## The biaxial strain in the (001) plane at which CuO (P4_2/mmc) reaches a target Fermi velocity

At which biaxial strain in the (001) plane does the Fermi velocity of CuO (P4_2/mmc) come to 2.801 ×10⁵ m/s, within 0.007 ×10⁵ m/s? We determine this with PBE in Quantum ESPRESSO. Calculations are possible at -4.5, -3, -1.5 and 0 % and at no intermediate or further settings.

At 0 %, the first run yields 2.908 ×10⁵ m/s. A first result above the target at the outermost setting leaves only one direction open. The search therefore turns to -1.5 % and finds 2.851 ×10⁵ m/s.

Drawing a straight line through the last two results, we expect the target at about -2.8 %. The nearest setting, -3 %, yields 2.797 ×10⁵ m/s. This lies within the tolerance of the target, so the search ends.